Using PET-OMAD-S in UPET, I search for the biaxial strain in the (001) plane that gives SrTiO3 (cubic perovskite) a mean nearest-neighbour distance of 2.1129 Å, with a tolerance of 0.0010 Å. In this workflow I am limited to the settings 0, +1.5, +3 and +4.5 %.

Starting at 0 %, I get 2.1060 Å. At this point the result was too low. It is known that stretching a crystal usually moves its atoms apart, so the next run used +1.5 % and gave 2.1130 Å. This result is close enough to the target of 2.1129 Å, and I end the search after two runs.